**Finding the pressure that gives Ge2Sb2Te5 (P-3m1) the wanted lattice parameter c**

This part looks for the pressure that gives Ge2Sb2Te5 (P-3m1) a lattice parameter c of 16.68 Å, within 0.03 Å. All runs use LDA in CP2K. The settings we can compute are limited to 0, 1, 2, 3 and 4 GPa.

We start at 0 GPa, which gives 16.86 Å.

The value so far is too high. Since pressure usually shortens the lattice parameters, the next setting to try is 2 GPa, which gave 16.55 Å.

Following a straight line through the last two runs, the target falls at about 1.2 GPa. So the next run is at 1 GPa, the nearest available setting, giving 16.67 Å.

This is close enough to the target of 16.68 Å, and the search ends after three runs.